The aim is to locate the biaxial strain in the (0001) plane for which the volume per atom of Co2Cu3 (R-3m) comes to 11.67 Å³ within 0.01 Å³, using MEAM in LAMMPS 22 Jul 2025. Runs are only possible at -0.5, 0, +0.5 and +1 %, so the answer has to come from one of those settings.

A first calculation at 0 % comes out at 11.63 Å³. Because stretching a crystal usually gives it more volume, a result that is too low points toward +1 %. Running that setting gives 11.75 Å³.

A linear estimate from the last two results points to roughly +0.33 %. Running at +0.5 %, the nearest setting to that, gives 11.69 Å³. Since 0 % and +0.5 % are neighbours and their results fall on either side of 11.67 Å³, there is no setting left between them to try. Neither is within the tolerance, so the best we can report is +0.5 % with 11.69 Å³, along with a linear estimate of about +0.33 % for where the target would be reached.